Which of 15 crystals that contain magnesium has a Drude plasma energy of 2.805 eV, within 0.200 eV? To answer this, the Drude plasma energy is calculated with PBEsol in the unnamed code for one candidate after another.

The table below lists the volume per atom of every candidate, taken from earlier calculations.

```json
[
  {"candidate": "MgCu2 (P6/mmm)", "volume per atom (Å³)": 13.9},
  {"candidate": "Ca3MgO (Pm-3m)", "volume per atom (Å³)": 23.8},
  {"candidate": "Y3Mg2In (P-3m1)", "volume per atom (Å³)": 26.0},
  {"candidate": "Mg2Zn (antifluorite)", "volume per atom (Å³)": 21.8},
  {"candidate": "MgAg (CsCl type)", "volume per atom (Å³)": 17.7},
  {"candidate": "MgScAu2 (Heusler)", "volume per atom (Å³)": 18.0},
  {"candidate": "Sr3MgO (Pm-3m)", "volume per atom (Å³)": 28.7},
  {"candidate": "MgZr2Ti (P4/mmm)", "volume per atom (Å³)": 20.9},
  {"candidate": "MgB2 (P6/mmm)", "volume per atom (Å³)": 9.5},
  {"candidate": "YMg3 (Fm-3m)", "volume per atom (Å³)": 23.9},
  {"candidate": "MgCuSn (half-Heusler)", "volume per atom (Å³)": 19.4},
  {"candidate": "MgScCu2 (Heusler)", "volume per atom (Å³)": 15.7},
  {"candidate": "MgSb2 (I4/mcm)", "volume per atom (Å³)": 24.7},
  {"candidate": "SrMg2Si2 (P-3m1)", "volume per atom (Å³)": 25.4},
  {"candidate": "MgAu (P4/nmm)", "volume per atom (Å³)": 18.0}
]
```

The selection is guided by a trend seen in earlier results for crystals that contain magnesium: a larger volume per atom mostly comes with a lower Drude plasma energy. First, MgScAu2 is calculated, giving 6.527 eV. This is too high, so the next candidate has a larger volume per atom: Sr3MgO, whose volume per atom is 28.7 Å³. It gives 2.891 eV. The result lies within the tolerance, which makes this the crystal the search set out to find.